# A search over the strain along the line at right angles to a shortest lattice vector under uniaxial stress for the mean nearest-neighbour distance of Ga3TeS2 (single layer)

The mean nearest-neighbour distance of Ga3TeS2 (single layer) depends on the strain along the line at right angles to a shortest lattice vector under uniaxial stress, and the task is to find the setting at which it equals 2.3887 Å within 0.0009 Å. All calculations use PET-OMAD-S in UPET. Only the settings 0, +0.75, +1.5 and +3 % are available for the runs.

The search begins at 0 %, where the result is 2.3846 Å.

Stretching a crystal usually moves its atoms apart, as is known from physics. With the current value too low, this fixes the side on which the next setting lies, and +1.5 % was therefore run. Its result was 2.3936 Å.

Drawing a straight line through the last two runs places the target near +0.68 %. The closest setting that can be used is +0.75 %, and there the result is 2.3892 Å.

This is within the tolerance, and the search ends here after three runs.